This section seeks the pressure for which ZnAu (CsCl type) attains a volume per atom of 14.843 Å³, allowing a deviation of 0.070 Å³. The volume per atom is calculated with PET-OMat-S using UPET. Runs were possible at 0, 4, 8 and 12 GPa only, and the discussion below is confined to these settings.

As a starting point, the calculation at 8 GPa gives 15.202 Å³.

At 12 GPa, the calculation gives 14.837 Å³. This setting was selected because the preceding value was too high and because pressure lowers the volume per atom. The result at 12 GPa, 14.837 Å³, lies within the tolerance of the target, so that two runs suffice.